### Finding the right strain along [11-20] under uniaxial stress for a chosen transverse strain in BP (wurtzite)

At which strain along [11-20] under uniaxial stress does the transverse strain of BP (wurtzite) reach −0.27 %, within 0.03 %? Calculations with PBE in GPAW 26.7.0 can answer this. Runs were possible at a fixed set of settings only. These were -3, -1.5, +1.5 and +3 %.

A first calculation at −1.5 % gives 0.14 %. It is known that a crystal that is stretched in one direction usually shrinks across it. With the value too high, the search turns to +3 %. The result there is −0.28 %. The value is within the tolerance. No further runs are needed. An interpolation between the runs puts the exact value of −0.27 % at about +2.89 %.